**Selection of a crystal of prescribed maximum zone-centre phonon frequency without LO shift from crystals of space group R3**

We search 12 crystals of space group R3 for one with a maximum zone-centre phonon frequency without LO shift of 686 cm⁻¹ within 6 cm⁻¹, calculating maximum zone-centre phonon frequency without LO shift with PBE in the unnamed plane-wave code for one candidate at a time.

Previously calculated volumes per atom for all candidates are as follows.

```
candidate,volume per atom (Å³)
Li2TaNbS6,19.517
Sc3Al2GaN6,12.752
Ga3InO6,10.792
HfZn2SnO6,11.862
Mg2ZrSiO6,10.255
Mg2SiGeO6,9.567
Ti2ZnGeO6,11.373
Zr2FeCuO6,12.030
Al3GaO6,9.071
LuGaIn2O6,12.585
MnBiO3,12.562
Hf2FeCuO6,11.962
```

Earlier results for crystals of space group R3 show that a larger volume per atom mostly accompanies a lower maximum zone-centre phonon frequency without LO shift. This trend guides the choice of candidates. The first candidate, LuGaIn2O6, gives a maximum zone-centre phonon frequency without LO shift of 594 cm⁻¹. The value falls short of the target. Al3GaO6, whose volume per atom is smaller at 9.071 Å³, is calculated next. It gives 701 cm⁻¹. A linear estimate in volume per atom gives about 9.564 Å³. The best match left is Mg2SiGeO6 (9.567 Å³), with 712 cm⁻¹. Mg2SiGeO6 departs from the assumed trend, so factors other than volume per atom also contribute. The search continues. The next candidate, Mg2ZrSiO6, has a larger volume per atom of 10.255 Å³, chosen because the last result was too high. Its result is 690 cm⁻¹. With this result, the crystal matching the target of 686 cm⁻¹ is found.